## Finding a crystal with a wanted maximum zone-centre phonon frequency without LO shift among crystals of three elements

Here we look for a crystal with a maximum zone-centre phonon frequency without LO shift of 280 cm⁻¹, within 20 cm⁻¹, among 15 crystals of three elements. One candidate at a time is calculated with PBE using VASP. We already know the mean atomic mass of all candidates. It is listed below.

```
candidate     structure  mean atomic mass (u)
HfTi2N3           P-3m1                  52.7
ScGa2Au         Heusler                  95.3
CaMgH4           P2_1/m                  11.4
GeSnS2              R3m                  63.9
CsKF2            P4/mmm                  52.5
Ni2AuIr            Pmmm                 126.6
MgCd2O3           P-3m1                  49.5
LiAlTe2            R-3m                  72.3
ZrVSi2             Cmmm                  49.6
Zn2PbN2           P-3m1                  73.2
TaVN2             P-6m2                  65.0
Pb2SbBr          P4/mmm                 154.0
Al3NiRu            I4mm                  48.1
ZrPtSi2          Pmn2_1                  85.6
TiPtSi     half-Heusler                  90.3
```

Here a trend helps: among crystals of three elements, a higher mean atomic mass mostly goes with a lower maximum zone-centre phonon frequency without LO shift, according to earlier results. This guides which candidate to try next. As a first try, ScGa2Au gives 197 cm⁻¹. That falls short, so the next candidate is ZrPtSi2, with a lower mean atomic mass of 85.6 u. Its result is 340 cm⁻¹. From the last two results, a linear estimate points to a mean atomic mass of roughly 89.7 u. We try TiPtSi, whose mean atomic mass of 90.3 u is nearest, and obtain 282 cm⁻¹. That value is close enough to the target of 280 cm⁻¹, and this crystal is the one the search was after. It took three runs.